## Search over biaxial strain in the (0001) plane for a chosen mean nearest-neighbour distance of MoN (P6_3mc)

The aim is to find the biaxial strain in the (0001) plane that brings the mean nearest-neighbour distance of MoN (P6_3mc) to 2.1530 Å, with a tolerance of 0.0005 Å. Runs were done with PBE in Quantum ESPRESSO. Runs can only be performed at the following settings: -0.75, 0, +0.75 and +1.5 %.

At 0 %, a value of 2.1460 Å is obtained.

The value so far is too low. Since stretching a crystal usually moves its atoms apart, the next run uses +0.75 %, which gives 2.1494 Å.

A linear estimate from the last two runs puts the target at about +1.54 %. The closest setting available, +1.5 %, was used and gives 2.1527 Å.

The result is close enough to the target of 2.1530 Å, and three runs were needed in total.